Finding the right biaxial strain in the (100) plane for a chosen volume per atom in NiAuSn8 (C222)

At which biaxial strain in the (100) plane does the volume per atom of NiAuSn8 (C222) reach 24.32 Å³, within 0.07 Å³? Calculations with PBEsol in VASP 6.6.1 can answer this. Runs were possible at a fixed set of settings only. These were -2.4, -1.2, 0, +1.2 and +2.4 %.

At 0 %, the calculation gives 23.51 Å³. The search tries +2.4 % next and gets 24.29 Å³. The reason for this choice is simple. The value was too low, and stretching a crystal usually gives it more volume. That is within the tolerance, and the search ends.